Of 11 crystals that contain oxygen, I want the one whose shear modulus is 98.0 GPa, within 3.0 GPa. Calculations with SCAN in VASP 6.6.1 are done for one candidate at a time.

For each candidate, the table below lists the mean nearest-neighbour distance from earlier calculations.

| candidate | structure | mean nearest-neighbour distance (Å) |
|---|---|---|
| ZrAl2PbO6 | P4/mmm | 1.982 |
| YAlO3 | R32 | 2.003 |
| PbZrO3 | cubic perovskite | 2.249 |
| ZrSnO3 | cubic perovskite | 2.242 |
| TiSiO4 | Cmmm | 1.819 |
| ZnO | zinc blende | 1.971 |
| MgZrAl2O6 | P4/mmm | 1.948 |
| MgTiO3 | cubic perovskite | 2.063 |
| TiO2 | P4_2/mnm | 1.950 |
| Ba2TiPbO6 | Fm-3m | 2.185 |
| CaZrAl2O6 | P4/mmm | 1.964 |

For crystals that contain oxygen, those whose mean nearest-neighbour distance is larger have mostly had a shear modulus that is lower, according to earlier results. That guides which candidate comes next.

First candidate: ZrAl2PbO6, with a shear modulus of 142.1 GPa. That is too high, so the next candidate should have a larger mean nearest-neighbour distance: ZrSnO3, with 2.242 Å. It gives 79.8 GPa. The last two results, on a straight line, call for a mean nearest-neighbour distance near 2.166 Å. Ba2TiPbO6 comes closest with 2.185 Å and gives 92.8 GPa. The result is below the target. I turn to a crystal with a smaller mean nearest-neighbour distance, MgTiO3 (2.063 Å), which gives 99.9 GPa. With this, the crystal that meets the target of 98.0 GPa is found, and the search ends.